## Dependence of the mean nearest-neighbour distance of W2CO (Cc) on pressure, with a search for a set value

This section determines the pressure at which the mean nearest-neighbour distance of W2CO (Cc) reaches 2.147 Å, within 0.001 Å. The answer is obtained from r2SCAN calculations in the unnamed plane-wave code. The available runs are restricted to the settings 0, 2, 4 and 6 GPa.

The search starts at 6 GPa, where the result is 2.144 Å.

As the current value is too low and pressure usually brings the atoms closer together, the search moves to 2 GPa. The result there is 2.150 Å.

The last two results, joined by a straight line, reach the target at roughly 4.0 GPa. At 4 GPa, the nearest available setting, the result is 2.147 Å.

This meets the target within the tolerance, and the search is concluded.